# Finding the biaxial strain in the (001) plane that gives HfNb2Pb3O9 (Cmmm) a target strain normal to the plane

Calculations with SevenNet-0 in SevenNet 0.13.0 are used to find out at which biaxial strain in the (001) plane the strain normal to the plane of HfNb2Pb3O9 (Cmmm) equals 1.609 %, to within 0.200 %. Only the settings -2.4, -1.2, +1.2 and +2.4 % can be computed.

The starting point is +2.4 %, and the result there is -1.474 %.

The current result is too low. Since a crystal that is stretched in a plane usually gets thinner across it, the next setting is chosen on the side that corrects this, which is -1.2 %. It gives 0.824 %.

A linear estimate from the last two results places the target near -2.4 %. The next run is therefore at -2.4 %, the closest setting available, and it gives 1.710 %.

That is close enough to the target of 1.609 %, and the search stops after three runs.

The table below lists every run described above, in the order in which it was made.

| strain (%) | normal strain (%) |
|---|---|
| 2.4 | -1.474 |
| -1.2 | 0.824 |
| -2.4 | 1.710 |